A search was made for the biaxial strain in the (001) plane that brought the c-axis Drude plasma energy of Pt2Si (I4/mmm) to 9.07 eV, within 0.03 eV, using calculations with PBEsol in Quantum ESPRESSO. No settings other than -1, -0.5, 0, +0.5 and +1 % could be used for the runs.

Starting at 0 %, the calculation gave a value of 9.20 eV. The value was above the target. To establish the direction of change, a second run was made at −1 %, and it gave 9.36 eV.

A straight line through the last two results reached the target at about +0.81 %. The nearest available setting was +1 %, which gave 8.69 eV. The results at 0 % and +1 % bracketed the target. A run at +0.5 %, which lay between them, gave 9.06 eV. As this was within the tolerance, the search stopped at that point.

The runs described above are listed below in the order in which they were made.

| strain (%) | c-axis Drude plasma energy (eV) |
|---|---|
| 0 | 9.20 |
| −1 | 9.36 |
| 1 | 8.69 |
| 0.5 | 9.06 |